We searched for the pressure that gave Ti2CS2 (I4/mmm) a change in volume per atom of −7.15 %, within 0.40 %. The calculations used LDA in CP2K 2026.2. The answer had to come from runs at 2, 4, 6 and 8 GPa. Those were the only settings allowed.

First we tried 6 GPa. That gave −9.63 %. The value lay below the target. One run could not tell us which way to move. At 2 GPa, we got −4.27 %. We drew a straight line through the last two results. It hit the target near 4.1 GPa. We ran the closest setting, 4 GPa, and got −7.26 %. This lay within the tolerance of the target, so we stopped.